Goal: find the biaxial strain in the (001) plane at which Mn3Al (I4/mmm) has a maximum atomic spin moment of 2.98 μB, within 0.01 μB. We use PBEsol calculations in CP2K 2026.2. Values are available at -2, -1, 0, +1 and +2 %. Other settings have no entries.

At 0 %, the first run gives 3.03 μB. This is too high. One run does not show which way to go, so a second run is made at +2 %. It gives 3.14 μB. A linear estimate from the last two runs gives about -0.9 %. We run at the nearest setting, -1 %, and get 2.98 μB. The target is met within the tolerance. The search ends after three runs.